The biaxial strain in its plane at which the effective electron mass of Mo2Se3S (single layer) comes to 0.601 mₑ, within 0.008 mₑ, is sought. Calculations were performed with r2SCAN in VASP 6.6.1. No settings other than -1.5, -0.75, 0, +0.75 and +1.5 % were considered in the calculations.

The first run, at +0.75 %, gives 0.468 mₑ. As the value is too low and a single run gives no direction, a further run at -0.75 % is required. It gives 0.525 mₑ. The last step went the right way but not far enough, so -1.5 %, further on, is taken next. It gives 0.603 mₑ. The target 0.601 mₑ is thereby reached within the tolerance, and no further runs were made. An interpolation between the runs gives about -1.481 % for exactly 0.601 mₑ.